For Cd2TeS (Cm), the aim is a density of 5.412 g/cm³, within 0.010 g/cm³, and the quantity to be varied is the biaxial strain in the (010) plane. The calculations were carried out at the Stillinger-Weber level in LAMMPS. Calculations are, however, available only at 0, +1, +2 and +3 %, so the answer must be drawn from these settings alone.

At +3 %, the calculation yields 5.287 g/cm³.

It is known that stretching a crystal usually lowers its density. As the result obtained so far is too low, the search moves accordingly to +2 %, where the value is 5.350 g/cm³.

A straight line through the last two runs reaches the target at about +1.0 %. The nearest available setting is +1 %, which gives 5.414 g/cm³.

This falls within the tolerance, and the search concludes after three runs.